Tuning the density of In2SbAs (R-3m) through the biaxial strain in the (10-10) plane

The target for In2SbAs (R-3m) is a density of 6.640 g/cm³, within 0.009 g/cm³. The setting to find is the biaxial strain in the (10-10) plane, and PBE calculations in VASP are used for it. Only a fixed set of settings can be run here: -1, 0, +1 and +2 %.

The search begins at -1 %, with a result of 6.761 g/cm³. The value so far is too high. Since stretching a crystal usually lowers its density, the next setting to try is +1 %. It gives 6.641 g/cm³. That matches 6.640 g/cm³ within the tolerance, so no more runs are needed.